We search 9 crystals of four elements for an effective electron mass of 0.24 mₑ within 0.03 mₑ. The effective electron mass of each candidate is calculated separately with PBEsol in VASP 6.6.1.

The band gap of each candidate is known from earlier calculations. The values are listed below.

| candidate | band gap (eV) |
|---|---|
| NaYZr2O6 (Pmm2) | 3.5 |
| Mg2InAgS4 (I-42m) | 1.6 |
| AlIn5Ag6O12 (P-31m) | 0.5 |
| MnIn2CdCl6 (R3) | 1.7 |
| Cu5PS4Cl2 (Amm2) | 1.2 |
| B3PC6N2 (P1) | 1.6 |
| Mg3CdTeS3 (P3m1) | 0.9 |
| AlGa2SbAs2 (C2) | 0.5 |
| BaZrTi2O7 (Imma) | 2.5 |

The choice of candidates is guided by earlier results for crystals of four elements. In these, the effective electron mass is mostly larger when the band gap is larger.

Candidate 1 is B3PC6N2. Its effective electron mass is 0.41 mₑ. The result is above the target. A smaller band gap is chosen next: Cu5PS4Cl2, with 1.2 eV, which gives 0.23 mₑ. This crystal meets the target within the tolerance. The search is complete.